# Finding the share of Sb replaced by As that gives GaSb (zinc blende) a chosen lattice parameter a

We look for the share of Sb replaced by As at which GaSb (zinc blende) has a lattice parameter a of 5.773 Å. A result within 0.020 Å of this counts as a match. All runs use PBEsol in VASP 6.6.1. To answer this, we work with a short list of settings: 0, 25, 50, 75 and 100 %. No other settings can be used for the runs.

Our first calculation is at 100 %, and the result is 5.662 Å. A value that is too low at an extreme setting narrows the search a good deal: only the settings on one side are left. Following this, we move on to 75 %. The calculation gives 5.779 Å. We have reached 5.773 Å within the tolerance, and the search ends here. If we want exactly 5.773 Å, interpolating between the runs gives a setting of about 76.3 %.